### The effective hole mass of crystals that contain aluminium: a targeted screening

Among 11 crystals that contain aluminium, we seek one whose effective hole mass equals 1.1 mₑ within 0.1 mₑ, evaluating the candidates one after another with PBE in VASP 6.6.1. Values of the band gap from earlier calculations are available for all candidates and appear in the table that follows.

```json
[
  {"candidate": "Li2Al3AuO6", "structure": "C2/m", "band gap (eV)": 2.356},
  {"candidate": "YSc2AlGa2N6", "structure": "Pmm2", "band gap (eV)": 1.069},
  {"candidate": "Zn3AlGaO6", "structure": "R3m", "band gap (eV)": 1.198},
  {"candidate": "HfAlN2F", "structure": "P-6m2", "band gap (eV)": 1.892},
  {"candidate": "ScAlGa4N6", "structure": "P3m1", "band gap (eV)": 2.192},
  {"candidate": "Al3GaIn4N8", "structure": "Cm", "band gap (eV)": 0.712},
  {"candidate": "YAlO3", "structure": "R-3", "band gap (eV)": 4.799},
  {"candidate": "YAlO3", "structure": "Imma", "band gap (eV)": 4.389},
  {"candidate": "Al5AsP4", "structure": "I-4", "band gap (eV)": 1.582},
  {"candidate": "Al6GaInB4As12", "structure": "P1", "band gap (eV)": 0.462},
  {"candidate": "AlGaIn2P4", "structure": "R3m", "band gap (eV)": 0.818}
]
```

The choice of candidates was guided by earlier results for crystals that contain aluminium, in which a larger band gap mostly came with a larger effective hole mass.

Starting with ScAlGa4N6, the calculated effective hole mass is 0.7 mₑ.

The result is below the target, so YAlO3 (Imma), with a larger band gap of 4.389 eV, is calculated next and gives 1.0 mₑ.

This crystal therefore meets the target of 1.1 mₑ, which completes the search after two runs.